## Finding the biaxial strain in the (001) plane that gives WMoSi2Ge2 (Cm) the wanted volume per atom

We're searching for the biaxial strain in the (001) plane that gives WMoSi2Ge2 (Cm) a volume per atom of 14.37 Å³, plus or minus 0.05 Å³, by running PBEsol in GPAW at several settings. The set of possible runs is limited to -2, -1, 0, +1 and +2 %.

So first we try -1 %. That gives 13.89 Å³.

The value so far is too low. We know that stretching a crystal usually gives it more volume, so the next setting should lie on the side that corrects this. That points to 0 %, which gives 14.12 Å³.

Using a straight line through the two latest runs, we'd expect the target at about +1.1 %. We run the nearest setting, +1 %, and get 14.36 Å³.

This is close enough to the target of 14.37 Å³, and we can stop.